## Looking through crystals of space group P-3m1 that contain selenium to match a required mean nearest-neighbour distance

The question was which of 11 crystals of space group P-3m1 that contain selenium would reach a mean nearest-neighbour distance of 2.88 Å, to within 0.01 Å. To answer it, the mean nearest-neighbour distance was calculated for one candidate after another with PBE, using GPAW. The table below gives the mean atomic mass of every candidate, which was known before the search.

\begin{tabular}{lr}
\hline
candidate & mean atomic mass (u) \\
\hline
ZnPb2Se3 & 119.45 \\
Cd3Se2S & 87.87 \\
Cd6SeS5 & 76.14 \\
Ge2PbSe3 & 98.23 \\
BaAg2Se2 & 102.20 \\
Mg2GeSe3 & 59.69 \\
Pb3Te2Se & 159.30 \\
MgPb2TeSe2 & 120.71 \\
GeSn2Se3 & 91.16 \\
HgPb2Se3 & 141.98 \\
CdPb2Se3 & 127.29 \\
\hline
\end{tabular}

Earlier results showed a trend for crystals of space group P-3m1 that contain selenium: those with a higher mean atomic mass mostly had a larger mean nearest-neighbour distance. This guided which candidate was tried.

1. I started with Cd3Se2S, which gave 2.81 Å.
2. Since the result was below the target, I moved to a higher mean atomic mass and took BaAg2Se2 (102.20 u). This gave 2.88 Å.

This was the crystal that was being looked for, so the search ended.